Among 9 aluminium-doped crystals, which one reaches a substitution energy of −1.9 eV within 0.1 eV? PBEsol calculations in the unnamed plane-wave code test one candidate at a time.

Earlier calculations give the change in volume per atom of each candidate:

```
candidate     crystal structure                      defect  change in volume (%)
Cd3Hg3Te4Se2                 Cm  Al-doped, cell of 24 atoms                 −0.36
Re3MoTe4S4                  R3m  Al-doped, cell of 48 atoms                  1.44
Ni4SiGe                  Pmn2_1  Al-doped, cell of 24 atoms                  0.49
HgZnTe2                     R3m  Al-doped, cell of 28 atoms                  1.32
Ba5Ga5Sn                  P-6m2  Al-doped, cell of 44 atoms                 −0.02
NiPdSiGe                     Pm  Al-doped, cell of 32 atoms                 −0.25
GaAg3                Cu3Au type  Al-doped, cell of 32 atoms                 −0.19
Ga6Sb5As                     Cm  Al-doped, cell of 36 atoms                  0.14
Pt2Bi2O7                  Fd-3m  Al-doped, cell of 44 atoms                 −1.34
```

For aluminium-doped crystals, earlier results link a larger change in volume per atom to a higher substitution energy in most cases. The choice of the next candidate follows this trend.

The search starts with Al-doped Ga6Sb5As, which gives 0.0 eV. The value is too high. With a smaller change in volume per atom of −0.36 %, Al-doped Cd3Hg3Te4Se2 is next and gives −0.1 eV. To lower the result, a crystal with a smaller change in volume per atom is taken: Al-doped Pt2Bi2O7 (−1.34 %). Its result is −5.8 eV. After three runs, no crystal has been found. The results and the guiding rule place the change in volume per atom of the wanted crystal between −1.34 % and −0.36 %. None of the remaining candidates has a change in volume per atom in this interval. The nearest value, −0.1 eV, belongs to Al-doped Cd3Hg3Te4Se2.